### The band gap of crystals that contain silicon and the search for a target value

The search is among 12 crystals that contain silicon. The target is a band gap of 1.2 eV, within 0.2 eV. Calculations are made singly, with WC in Quantum ESPRESSO 7.5. A separate method, HSE06, was used earlier to relax the structures.

The table below gives the known mean atomic mass of every candidate.

```
candidate           mean atomic mass (u)
CuAgHgSiS4 (I-4)                      66
Ag2HgSiTe4 (I-42m)                   119
CdSiP2 (I-42d)                        51
ZnCuAgSiS4 (I-4)                      49
MgSiO3 (Cmcm)                         20
SiO2 (C222_1)                         20
Zr2SiGeO8 (I-4m2)                     34
ZrHfSiGeO8 (I-4m2)                    42
SiGeO4 (I-4)                          27
SiC2N4 (Pn-3m)                        15
Cu2HgSiTe4 (I-42m)                   108
SiO2 (P6_3/mmc)                       20
```

For crystals that contain silicon, earlier results indicate that a higher mean atomic mass mostly goes with a smaller band gap. The candidates are chosen with this in mind.

First, Zr2SiGeO8 is calculated. The result is 4.7 eV. Too high a value is found. Next comes CuAgHgSiS4, whose mean atomic mass is higher, at 66 u. The result is 0.3 eV. A linear estimate points to a mean atomic mass of about 59 u. Among the remaining crystals, CdSiP2 is closest (51 u). For it, 1.2 eV is found. This crystal is accordingly the one looked for, and no further crystals are examined.